### Matching a wanted density of states near the Fermi level among crystals that contain niobium

Among 15 crystals that contain niobium, we seek one whose density of states near the Fermi level is 0.726 states/eV per atom, within 0.030 states/eV per atom. Calculations with PBE in VASP check the candidates one at a time.

The mean nearest-neighbour distance of every candidate is already known from earlier calculations. Here they are.

| candidate | mean nearest-neighbour distance (Å) |
|---|---|
| HfTaNb2Si4 (Pmmm) | 2.6180 |
| Ti7Nb (Im-3m) | 2.8165 |
| Nb3VN4 (Pm-3m) | 2.1838 |
| NbAlAgRu (F-43m) | 2.7501 |
| NbVCN (R3m) | 2.1183 |
| Zr2Hf2NbN5 (I4/mmm) | 2.2450 |
| Ti3NbC4 (R-3m) | 2.1808 |
| Ti2NbPt (Heusler) | 2.7524 |
| ZrNbGe2 (Immm) | 2.7019 |
| NbW2Mo3 (Cmm2) | 2.7376 |
| TiNbCN (Pmm2) | 2.2211 |
| Nb2Ru3 (R-3m) | 2.7510 |
| Ta2Nb4CN2 (C2) | 2.1708 |
| Nb2Cu (P4/mmm) | 2.6064 |
| TaNbP2 (R-3m) | 2.5302 |

For crystals that contain niobium, earlier results point one way. When the mean nearest-neighbour distance is larger, the density of states near the Fermi level is mostly higher too. That helps decide which candidate to try. For Nb2Ru3, the first candidate, the density of states near the Fermi level is 1.147 states/eV per atom. Too high. TaNbP2 has a smaller mean nearest-neighbour distance, namely 2.5302 Å, so it comes next. It gives 0.738 states/eV per atom. So the search has found its crystal. It took two runs.